For 8 crystals of space group Fm-3m, the net spin moment per atom is computed candidate by candidate with WC in FLEUR MaX-R8.1 until one reaches 0.10 μB within 0.02 μB. Crystal structures were relaxed beforehand with PBE.

The density of states near the Fermi level of the candidates, known from previous calculations, is listed below.

| candidate | DOS within 0.2 eV of the Fermi level (states/eV per atom) |
|---|---|
| Mg7V | 0.8 |
| Ni7Pt | 1.6 |
| Ba2CdOsO6 | 0.5 |
| Fe3Si | 0.8 |
| Sr2MgReO6 | 0.4 |
| CoPb2TeO6 | 0.7 |
| Ni7Pd | 1.7 |
| Ba2CaOsO6 | 0.5 |

Among crystals of space group Fm-3m, previous calculations indicate that those with a higher density of states near the Fermi level mostly have a larger net spin moment per atom, which is used to select the next candidate.

Starting with Ba2CaOsO6, the net spin moment per atom is 0.18 μB. This is above the target, so the next candidate has a lower density of states near the Fermi level: Sr2MgReO6, with a density of states near the Fermi level of 0.4 states/eV per atom. It gives 0.09 μB. As this result lies within tolerance of the target value, this crystal is the one sought.